This entry determines, by calculations with PET-OMat-S in UPET, the biaxial strain in the (100) plane that brings the volume per atom of CoNiSiGe (P2_1) to 11.80 Å³ within 0.01 Å³. The settings open to calculation are restricted to -1.5, -1, -0.5 and 0 %.

The search begins at 0 %, which gives 11.95 Å³. It is known that stretching a crystal usually gives it more volume. With the current value too high, the appropriate next setting is therefore -0.5 %, giving 11.90 Å³.

From the last two runs, a linear estimate puts the target at about -1.50 %. At -1.5 %, the nearest setting to this, the result is 11.80 Å³. The result meets the target within the tolerance, and the search stops here, after three runs.